Among 8 crystals that contain indium, I looked for one with a maximum zone-centre phonon frequency without LO shift of 361.9 cm⁻¹ within 20.0 cm⁻¹, calculating the maximum zone-centre phonon frequency without LO shift with PBE in the unnamed plane-wave code for one candidate at a time. From earlier calculations, I compiled the mean nearest-neighbour distance of all candidates, as listed below.

```
candidate	structure	mean nearest-neighbour distance (Å)
InPb	CsCl type	3.388
GaInTe2	P4/mmm	3.055
InAg3O2	Pmma	2.131
LiInTeO	Pmm2	2.319
ScInN2	P3m1	2.129
GaInS3	P6_3/mmc	2.482
In4Au	I4/mmm	3.158
In3Sn	Cmmm	3.354
```

Earlier results for crystals that contain indium show that those with a larger mean nearest-neighbour distance mostly have a lower maximum zone-centre phonon frequency without LO shift. I used this trend to guide the choice of candidates. I started the search with InAg3O2, whose maximum zone-centre phonon frequency without LO shift came out as 506.9 cm⁻¹. Since the result is above the target, the next candidate was GaInS3, with a larger mean nearest-neighbour distance of 2.482 Å. This gave 348.4 cm⁻¹. This agrees with 361.9 cm⁻¹ within the tolerance, so no further candidates needed to be examined.